At which pressure does the lattice parameter a of Cs2AgSbI6 (P4/mmm) reach 5.791 Å, within 0.020 Å? Calculations with PBE in Quantum ESPRESSO answer this. We can run the calculation at 0, 2, 4 and 6 GPa only.

The first run is at 0 GPa. It gives 6.057 Å. The value so far is too high. We know that pressure usually shortens the lattice parameters. So the next setting is 2 GPa. It gives 5.911 Å. The last two runs give a straight line. It reaches the target at about 3.6 GPa. We run at 4 GPa, the nearest setting, and get 5.804 Å. This is within the tolerance of the target value. We stop here after three runs.

For reference, the table below shows each run in turn.

| pressure (GPa) | a (Å) |
|---|---|
| 0 | 6.057 |
| 2 | 5.911 |
| 4 | 5.804 |